This section describes how I searched 12 crystals of space group Pmm2 for a minimum direct gap of 0.519 eV (within 0.100 eV), computing the minimum direct gap for each candidate in turn with r2SCAN in the unnamed plane-wave code. Earlier calculations provide the volume per atom for each candidate, as listed in the following table.

| candidate | volume per atom (Å³) |
|---|---|
| AlGa3Sb3P | 26.59 |
| Ga2In2AsP3 | 23.52 |
| MgZn5Te6 | 29.41 |
| Ca2TiSnO6 | 12.51 |
| Al5GaAs6 | 22.86 |
| Zr2SnPbO6 | 14.53 |
| MgZn5S6 | 20.06 |
| SrCaHf2O6 | 13.93 |
| MgZn5Se6 | 23.30 |
| TaAlPb2O6 | 12.25 |
| Ta2NbSbO10 | 12.42 |
| ZrSiGe2O6 | 12.35 |

To choose among the candidates, I relied on earlier results for crystals of space group Pmm2: in these, the minimum direct gap is mostly smaller where the volume per atom is larger.

The first candidate is MgZn5Se6, whose minimum direct gap comes out as 2.036 eV. Since the result exceeds the target, the next candidate has a larger volume per atom. I took AlGa3Sb3P (26.59 Å³) and obtained 0.531 eV. That is within the tolerance of the target, and I stopped the search at this crystal.